Which of 10 crystals that contain tin has a minimum optical phonon frequency of 175 cm⁻¹, within 2 cm⁻¹? To answer this, the minimum optical phonon frequency is computed for each candidate in turn, with SevenNet-0 in SevenNet 0.13.0. The bulk modulus of each candidate, known from earlier calculations, is listed in the following table.

```
candidate,bulk modulus (GPa)
InNi3Sn3 (Cm),98.8
Si2GeSn3Se12 (P1),18.1
Co3Pt4Sn4 (P3m1),142.0
Sn3N4 (P6_3/m),102.7
NiAuSn8 (C222),52.3
Si7Ge4Sn (Cm),69.0
SiGeSn2 (Pm),47.6
SrCaPd8Sn4 (I422),106.6
SiSnC2 (R3m),186.1
AgAu5Sn6 (P-3m1),67.1
```

For crystals that contain tin, a higher bulk modulus has in earlier results usually been accompanied by a higher minimum optical phonon frequency. The next candidate was selected accordingly.

The first calculation, for AgAu5Sn6, yields a minimum optical phonon frequency of 19 cm⁻¹. The value falls short of the target. The next candidate therefore has a higher bulk modulus: SiSnC2, at 186.1 GPa, which gives 174 cm⁻¹. As the result lies within the tolerance, the search ended with this crystal.